## Searching crystals that contain calcium for a target band gap

The search covers 9 crystals that contain calcium and seeks a band gap of 1.753 eV, within 0.100 eV, using RPBE in GPAW 26.7.0 for one candidate after another. The geometries rest on a prior relaxation with PBE, a different method from the one used for the values.

For every candidate, the mean atomic mass is already known and appears in the table.

```json
[
  {"candidate": "CaAu2Si2", "structure": "I4/mmm", "mean atomic mass (u)": 98.04},
  {"candidate": "Ca2PbP2", "structure": "P-4m2", "mean atomic mass (u)": 69.86},
  {"candidate": "Ca2TiSnO6", "structure": "P4/mmm", "mean atomic mass (u)": 34.27},
  {"candidate": "Ca3SiSe", "structure": "P3m1", "mean atomic mass (u)": 45.46},
  {"candidate": "CaMgWMoO8", "structure": "I-4", "mean atomic mass (u)": 39.35},
  {"candidate": "CaZnI2F2", "structure": "R-3m", "mean atomic mass (u)": 66.21},
  {"candidate": "Ca2Sn3Pb3", "structure": "P-4m2", "mean atomic mass (u)": 132.24},
  {"candidate": "Ca2WMoO8", "structure": "I-4", "mean atomic mass (u)": 40.66},
  {"candidate": "Ba2CaCl6", "structure": "I4/mmm", "mean atomic mass (u)": 58.60}
]
```

Earlier results for crystals that contain calcium show that those with a higher mean atomic mass mostly have a smaller band gap. This guides the choice of candidates.

1. The search starts with Ca2WMoO8, whose band gap comes out at 3.561 eV.
2. Since the value lies above the target, the search picks CaZnI2F2, whose mean atomic mass of 66.21 u is higher. It gives 3.092 eV.
3. The result exceeds the target. The search moves to a higher mean atomic mass and takes CaAu2Si2 (98.04 u), which gives 0.000 eV.
4. A linear estimate from the last two results places the target near a mean atomic mass of 79.99 u. The closest candidate left is Ca2PbP2, at 69.86 u, which yields 0.269 eV.

The search ends without a match. The results so far and the rule that guides the search place the wanted crystal at a mean atomic mass between 66.21 u and 69.86 u, but no untried candidate falls in that range. The closest result belongs to CaZnI2F2, at 3.092 eV.